## Ni4Si3Ge (R3): choice of biaxial strain in the (0001) plane for a target strain normal to the plane

At what biaxial strain in the (0001) plane does the strain normal to the plane of Ni4Si3Ge (R3) reach -1.22 %, within 0.10 %? Calculations with MACE-MPA-0 in MACE answer this. Only -1, -0.5, +0.5 and +1 % can be used as settings.

Starting at -0.5 % gives a value of 0.61 %. The last result was too high. The choice of the next setting follows from the fact that a crystal that is stretched in a plane usually gets thinner across it. That setting is +0.5 %. It yields -0.59 %. A linear estimate from the last two runs puts the target near +1.02 %. The run is made at +1 %, the closest available setting. The result is -1.16 %. The search ends here, after three runs. The result is within the tolerance.